# Which share of Ge replaced by Si gives BaGe2 (I4_1/amd) the wanted lattice parameter a

PET-OMat-S calculations in UPET are used to find at which share of Ge replaced by Si the lattice parameter a of BaGe2 (I4_1/amd) equals 6.7604 Å, within 0.0080 Å. The accessible settings are limited to 0, 25, 62.5, 87.5 and 100 %, and no intermediate values can be run.

The search starts at 62.5 %, which gives 6.7024 Å.

The result lies below the target, but one run cannot tell which way to move. At 25 %, the second run gives 6.7575 Å. The search is complete, since this value is within the tolerance.